**Search among crystals that contain selenium for a set band gap**

Task: find which of 10 crystals that contain selenium has a band gap of 2.79 eV, within 0.06 eV. The band gap is calculated for one candidate at a time, with HSE06 in VASP 6.6.1.

Candidates and their known mean atomic mass:

| candidate | structure | mean atomic mass (u) |
|---|---|---|
| Mg5TeSe4 | I4/m | 56.50 |
| GeSe2 | P3_121 | 76.86 |
| ZnIn2Se3S | Cm | 80.57 |
| Cu2SiSeS2 | Imm2 | 49.71 |
| Pb2SeS | R-3m | 131.36 |
| GaCdSbSe | R3m | 95.72 |
| Mg6Se5S | C2/m | 47.73 |
| CdCu2SnSe4 | I-4 | 84.26 |
| RhIrSb2Se2 | P2_1 | 116.10 |
| ZnHgSeS | P3m1 | 94.25 |

For crystals that contain selenium, earlier results show a trend: those with a higher mean atomic mass mostly have a smaller band gap. The search uses this. The first run is on Cu2SiSeS2. It gives 1.37 eV. Too low, so we look for a lower mean atomic mass. Mg6Se5S has 47.73 u. It gives 2.77 eV. This is the crystal that was looked for. The search ends after two runs.